Using r2SCAN in VASP 6.6.1, I calculate the maximum gap near the Fermi level of 12 phosphorus-doped crystals that contain germanium one by one until one comes to 0.65 eV, within 0.04 eV. The table below lists the distance to the site's neighbours of each candidate, taken from earlier calculations.

```
candidate  crystal structure                     defect  mean distance to neighbours (Å)
GeSn3O8                 Immm  P-doped, cell of 24 atoms                             2.31
Si3Ge2                    Cm  P-doped, cell of 30 atoms                             2.37
Si5Ge9                   R3m  P-doped, cell of 42 atoms                             2.40
Si5GeSnC5                 R3  P-doped, cell of 24 atoms                             1.78
SiGe5C6                 P31m  P-doped, cell of 36 atoms                             2.23
In2SiGeO7                 Cm  P-doped, cell of 33 atoms                             2.19
SiGe                    R-3m  P-doped, cell of 32 atoms                             2.41
Si13Ge3                   Cm  P-doped, cell of 32 atoms                             2.37
Si5Ge7                    R3  P-doped, cell of 24 atoms                             2.38
Si6GeC5                 P31m  P-doped, cell of 36 atoms                             2.03
Si5Ge3                    Pm  P-doped, cell of 32 atoms                             2.36
Mg8SiGe3               Pm-3m  P-doped, cell of 24 atoms                             2.77
```

Earlier results for phosphorus-doped crystals that contain germanium show that those with a larger distance to the site's neighbours mostly have a smaller maximum gap near the Fermi level. I use this to choose the next candidate. The first candidate is P-doped SiGe, and its maximum gap near the Fermi level comes out as 0.40 eV. The result is below the target. I therefore choose P-doped GeSn3O8, with a smaller distance to the site's neighbours of 2.31 Å, and get 0.74 eV. By a straight line through the two latest results, the target should lie at a distance to the site's neighbours near 2.34 Å. The remaining crystal closest to this is P-doped Si5Ge3 (2.36 Å). Its result is 0.71 eV. I need a lower value, so I go to a crystal with a larger distance to the site's neighbours. For P-doped Si5Ge7, with 2.38 Å, I get 0.35 eV. This is too low, so I take a crystal with a smaller distance to the site's neighbours next: P-doped Si3Ge2, whose distance to the site's neighbours is 2.37 Å. It gives 0.66 eV. So this crystal is the one I wanted, and I stop here.